### Tuning the maximum lasting d-shell moment of MnB (Cmcm) through the biaxial strain in the (001) plane

To find the biaxial strain in the (001) plane at which MnB (Cmcm) attains a maximum lasting d-shell moment of 1.191 μB, within 0.006 μB, we performed a series of PBEsol+DMFT calculations with w2dynamics. The structures entering the calculations were taken from an earlier relaxation with PBEsol. DMFT describes the paramagnet at 600 K. Since runs are possible only at 0, +1, +2 and +3 %, the answer is restricted to these values.

An initial calculation at 0 % yields 1.070 μB. The opening run used an extreme setting and fell short of the target. This left settings on only one side to test, so +1 % was tried next and yielded 1.138 μB. Drawing a straight line through the last two points suggests that the target is reached at roughly +1.8 %. At the nearest available setting, +2 %, the calculation yields 1.157 μB. From a linear estimate through the previous two runs, the target should lie at about +3.8 %. The closest setting that can be used is +3 %, and it gives 1.193 μB. The result is thus within the tolerance, and the search concluded after four runs in total.